Our goal is a volume per atom of 12.229 Å³, within 0.700 Å³, and the candidates are 10 crystals that contain lanthanum. Each is calculated separately with PET-OMat-S using UPET 0.3.1.

Each candidate's mean atomic mass, known beforehand, appears in the table that follows.

```
candidate    structure  mean atomic mass (u)
LaFeRu2O6           R3                 49.29
LaCoNiGe2       P4/nmm                 80.36
LaRu2BiO6          R32                 64.60
La2AuPt3Sn4       Amm2                153.49
LaNdAl2Si2        Imm2                 65.55
LaGa5Pt         P4/mmm                 97.52
LaMg2Zn2        I4/mmm                 63.66
LaNi2Ge2          Fmmm                 80.31
LaTiPb4         P6/mmm                169.26
LaPbBi2         P4/mmm                191.02
```

In earlier results for crystals that contain lanthanum, a higher mean atomic mass has mostly been accompanied by a larger volume per atom. We use this trend to decide which of the candidates to examine.

Our first calculation is for LaNi2Ge2, and it returns a volume per atom of 17.522 Å³.

That result is too high, so a crystal with a lower mean atomic mass comes next: LaFeRu2O6, whose mean atomic mass is 49.29 u. It gives 11.869 Å³.

Because this result meets the target of 12.229 Å³ within the tolerance, this crystal is the one the search was after.